The task was to determine at which pressure LiBr (rock salt) has a minimum direct gap of 5.14 eV to within 0.04 eV. I answered it with PW91 runs in Quantum ESPRESSO. My runs are restricted to a fixed set of settings, namely 0, 1.5, 3 and 6 GPa.

The first run, at 0 GPa, gave 4.92 eV. I started at the end of the available range and got a value that was too low. That leaves only the settings on one side, and I continued with 3 GPa, which gave 5.35 eV. A straight line through the last two runs reaches the target at about 1.5 GPa. The nearest available setting is 1.5 GPa, which gave 5.15 eV. The result lies within the tolerance of the target, so no further runs are needed.